# Finding the number of layers at which GaSe (P6_3/mmc) attains a chosen electron affinity

Using PBE+D3 in SIESTA 5.4.2, I searched for the number of layers at which the calculated electron affinity of GaSe (P6_3/mmc) equals 3.581 eV to within 0.020 eV. I took the crystal structures from earlier relaxations performed with PBE+D3(BJ). Calculations can be carried out only at the following settings: 1, 2, 3 and 4 layers.

I started the search at 3 layers, which gave 3.866 eV. With the result above the target and no direction yet known, I tried 1 layer next, which gave 3.577 eV. This lies within the tolerance around the target of 3.581 eV, so I ended the search after two runs.